### Finding the share of Ag replaced by Pt that gives CaAg5 (P6/mmm) the wanted density

For CaAg5 (P6/mmm), the share of Ag replaced by Pt is varied until the density is 12.2 g/cm³ within 0.4 g/cm³. Each run is a PBEsol calculation in Quantum ESPRESSO 7.5. The settings open to us are limited to 0, 40, 60, 80 and 100 %.

Starting at 100 %: 15.8 g/cm³. Since the first run was at the end of the range and already came out too high, the search can move in one direction only. 80 % gives 13.7 g/cm³. Following a straight line through the last two runs, about 66 % should hit the target. At 60 %, the nearest setting available, the result is 12.4 g/cm³. Target reached within the tolerance after three runs, so no further runs are needed.